Which of 11 crystals of space group R-3m has a volume per atom of 12.6 Å³, within 0.7 Å³? Candidates are calculated one after another with PET-MAD-S 1.6, run in UPET 0.3.1.

For guidance, the already known mean atomic mass of every candidate is tabulated below.

| candidate | mean atomic mass (u) |
|---|---|
| V2N | 38.6 |
| Si3Pb3N8 | 58.4 |
| Hf3TiN4 | 79.9 |
| AlRuN2 | 39.0 |
| Y4Zn2CuIr | 92.8 |
| ZrCdN2 | 57.9 |
| KTe2Se6 | 85.3 |
| ScVN2 | 31.0 |
| Zn6AsP3 | 56.0 |
| Ba2AuClO2 | 89.8 |
| Ta2AlC | 100.2 |

The choice was guided by earlier results for crystals of space group R-3m: where the mean atomic mass is higher, the volume per atom is mostly larger as well. First candidate: ScVN2. Result: 9.7 Å³. To bring the result up, AlRuN2 is calculated next, with a higher mean atomic mass of 39.0 u. It gives 9.0 Å³. Contrary to the rule of thumb, the value for AlRuN2 lies further from the target. Evidently more than the mean atomic mass matters. The search proceeds. Since the last value falls short of the target, a candidate with a higher mean atomic mass is chosen. ZrCdN2 (57.9 u) gives 12.8 Å³. With this, a crystal matching the target of 12.6 Å³ is identified. The search ends here.